We determine the number of layers for which the minimum direct gap of AsI3 (P-31m) comes to 2.067 eV, within 0.010 eV, by a sequence of calculations with LDA in VASP. Structural relaxation preceded the calculations and was carried out with PBE+D3(BJ). At settings other than 1, 2, 3 and 4 layers, no runs could be done.

The first run, at 4 layers, gives 1.950 eV. The value from the first run is too low, and that run used the extreme setting. Accordingly, the search continues on the one remaining side with 2 layers, which gives 2.074 eV. This result is close enough to the target of 2.067 eV, so the search stops here, after two runs in total.